Finding the biaxial strain in the (110) plane that gives Ni3Si (Cu3Au type) the wanted volume per atom

I want to find the biaxial strain in the (110) plane at which Ni3Si (Cu3Au type) has a volume per atom of 10.136 Å³, to within 0.030 Å³. The runs use MS2 in VASP 6.6.1. The setup allows runs at -2, -1, 0, +1 and +2 %, with no settings in between or beyond these.

First run: at 0 %, the value is 10.264 Å³. So far the result is too high. It is known that stretching a crystal usually gives it more volume. That points to -1 % as the next setting, and it gives 10.142 Å³. The result is within the tolerance, so no further runs are needed. The search took two runs in total.